# Volume per atom of Li (hcp) as a function of strain along [0001] under uniaxial stress

At which strain along [0001] under uniaxial stress does the volume per atom of Li (hcp) come to 21.369 Å³, within 0.050 Å³? Runs with PET-MAD-S 1.6 in UPET were made to find out. The set of settings was fixed in advance at -3, -1.5, 0, +1.5 and +3 %, so runs could be made at these values only.

At −1.5 %, the first run gave 20.898 Å³. With the value so far too low, the search moved to the side indicated by the physics, because stretching a crystal usually gives it more volume. The run at +1.5 % gave 21.390 Å³. This was close enough to 21.369 Å³, and the search was closed after two runs. Interpolating between the runs gave about +1.37 % for exactly 21.369 Å³.